Calculations with PET-MAD-S 1.6 in UPET seek the pressure at which the density of AuSbS2 (C2/m) equals 7.604 g/cm³, within 0.010 g/cm³. Calculations are available only at 0, 0.5, 1 and 1.5 GPa.

The first run, at 0.5 GPa, gives 7.467 g/cm³. The last result was too low. In general, pressure raises the density. This led to 1 GPa as the next setting, with a result of 7.535 g/cm³. A linear estimate from the last two runs puts the target near 1.51 GPa. The closest setting is 1.5 GPa, which gives 7.600 g/cm³. This is close enough to the target. The search took three runs in all.